# Biaxial strain in the (001) plane needed to reach a target maximum zone-centre phonon frequency without LO shift in ZnPdRuPb (P4mm)

For ZnPdRuPb (P4mm), the question is which biaxial strain in the (001) plane gives a maximum zone-centre phonon frequency without LO shift of 187.66 cm⁻¹, within 0.50 cm⁻¹. Calculations with PET-MAD-S 1.6, run in UPET, are used to answer it. Keep in mind that runs exist only for -1.6, -0.8, 0, +0.8 and +1.6 %, so the answer must be one of these settings.

We begin at -1.6 %, where the calculation gives 192.19 cm⁻¹. The search began at one boundary of the settings, where the value proved too high. Moving to the only side left, it tries -0.8 % and finds 188.90 cm⁻¹.

Going on in the same direction, the next calculation is at 0 %. It gives 186.29 cm⁻¹. The target of 187.66 cm⁻¹ lies between the results for -0.8 % and 0 %, which are neighbouring settings, but neither result is within the tolerance. The closer of the two is -0.8 %, at 188.90 cm⁻¹. A straight line between the two results reaches the target at about -0.42 %.